The question is which of 12 crystals of three elements reaches a transverse speed of sound of 2.587 km/s, with a tolerance of 0.100 km/s. PET-OMAD-S calculations in UPET test one candidate at a time. Earlier calculations give the mean nearest-neighbour distance of each candidate, as listed below.

```
candidate	structure	mean nearest-neighbour distance (Å)
TaNb5N6	P-62m	2.187
TiRu2Si	P4/mmm	2.570
CdPb3Se4	Pm-3m	3.000
TaGaC2	P6_3mc	2.021
AlIn2N3	P-3m1	2.200
HfZnN2	I4_1/amd	2.182
MgCuSn	half-Heusler	2.663
Li2HF	C2/m	1.990
NaNbO3	R-3	1.989
LiLuCu2	Heusler	2.767
ZrTaSi	Fmmm	2.664
Sc7GaN8	P-6m2	2.116
```

Within crystals of three elements, mean nearest-neighbour distance and transverse speed of sound mostly move in opposite directions in earlier results, with a larger mean nearest-neighbour distance giving a lower transverse speed of sound. This guides which candidate comes next.

NaNbO3 comes first. Its transverse speed of sound is 3.012 km/s. Too high, so the search moves to a larger mean nearest-neighbour distance. HfZnN2, at 2.182 Å, gives 3.167 km/s. The result for HfZnN2 moved away from the target, against the rule of thumb, so mean nearest-neighbour distance is not all that counts. The search goes on. Since the value is too high, AlIn2N3 follows, with its larger mean nearest-neighbour distance of 2.200 Å. The result is 3.934 km/s. Against expectation, the value for AlIn2N3 moves off target. Other factors besides mean nearest-neighbour distance play a part, and the search goes on. Since the value is too high, MgCuSn follows, with its larger mean nearest-neighbour distance of 2.663 Å. The result is 2.489 km/s. Its result matches the target of 2.587 km/s within the tolerance, and the search stops after four runs.